The aim is to identify which of 15 crystals of three elements has a band gap of 1.035 eV, to within 0.100 eV. The band gap is calculated with r2SCAN+D3(BJ)-ATM in the unnamed code, one candidate at a time.

For each candidate, the formation energy has been determined in previous calculations, as summarised in the table below.

| candidate | formation energy (eV/atom) |
|---|---|
| SnSeS (P3m1) | -0.500 |
| NbBr2O (C2) | -1.907 |
| Zn3CdO4 (P3m1) | -1.491 |
| TaNbS5 (P1) | -0.926 |
| HfTi3O8 (C222) | -3.438 |
| Ga5SbAs4 (Imm2) | -0.384 |
| NbMo3N4 (P4/mmm) | -0.396 |
| NbSiC2 (P3m1) | -0.056 |
| NbSnS4 (P2/m) | -0.852 |
| ScNbO4 (P-4m2) | -3.258 |
| ScInO3 (R3c) | -2.848 |
| MgGeBi2 (I-42d) | 0.061 |
| MoTeSe (R3m) | -0.505 |
| CdGeAs2 (I-42d) | -0.139 |
| H16C11O2 (P-1) | -0.198 |

In selecting candidates, use is made of the observation, based on earlier results for crystals of three elements, that a higher formation energy is mostly associated with a smaller band gap.

1. The first candidate is HfTi3O8, with a band gap of 2.677 eV.
2. This value is too high, so a crystal with a higher formation energy is considered next: NbBr2O, whose formation energy is -1.907 eV/atom. It gives 1.100 eV.

The result matches the target of 1.035 eV within the tolerance, so this crystal is identified as the one sought.